The target is a work function of 4.656 eV (within 0.003 eV) for TiTa (Cmmm). Calculations with PBEsol in GPAW locate the required thickness of a film with (010) faces. Runs are available at 6.9, 9.2, 11.5 and 13.7 Å and at no intermediate values.

Initially, at 6.9 Å, the value is 4.773 eV. Starting from the outermost setting produced a result that was too high. This leaves one side of the range, and 11.5 Å is tried next, giving 4.658 eV. Agreement with the target of 4.656 eV is within the tolerance, which concludes the search after two runs.